# A target effective electron mass among crystals of space group C2

The task is to find, among 12 crystals of space group C2, a crystal whose effective electron mass is 0.668 mₑ within 0.040 mₑ. The calculations use PBEsol in VASP. They are done one candidate at a time.

For each candidate, earlier calculations provide the minimum direct gap. These values are collected below.

```
candidate   minimum direct gap (eV)
Ti3GeO8                        3.56
ScGa2In3N6                     1.31
SiSn3O8                        2.05
Ag2BiSbO4                      0.77
Zr2SiGeO8                      4.81
CdGe2SnO7                      1.97
NaCuH2O2                       2.27
ZrSnO4                         2.70
K2BiSbO4                       1.62
Te8O                           0.62
CsCuH2O2                       2.47
BiSbS3                         1.12
```

Earlier results for crystals of space group C2 show a trend. Those with a larger minimum direct gap mostly have a larger effective electron mass. We use this to guide the choice.

First candidate: ScGa2In3N6, with an effective electron mass of 0.139 mₑ. The result is too low. ZrSnO4 has a larger minimum direct gap, namely 2.70 eV. It comes out at 0.789 mₑ. Linear estimate from the last two results: minimum direct gap about 2.44 eV. Closest remaining candidate CsCuH2O2 (2.47 eV) gives 0.668 mₑ. The target was 0.668 mₑ. This crystal meets it, so the search stops here.